The task here is to find the pressure at which the density of ScGaIn2N4 (Cm) comes to 5.761 g/cm³, within 0.010 g/cm³. We answer it by calculation with revTPSS in VASP. Only a discrete set of settings can be examined here, namely 0, 2.5, 5 and 7.5 GPa.

The search starts at 5 GPa, where the calculation gives 5.952 g/cm³.

The value so far is too high. Since pressure raises the density, the next setting lies on the side that corrects this, and it is 2.5 GPa. It gives 5.859 g/cm³.

A straight line through the last two runs reaches the target at about −0.1 GPa. The nearest setting available is 0 GPa, which gives 5.761 g/cm³.

The result meets the target of 5.761 g/cm³ within the tolerance, which ends the search after three runs.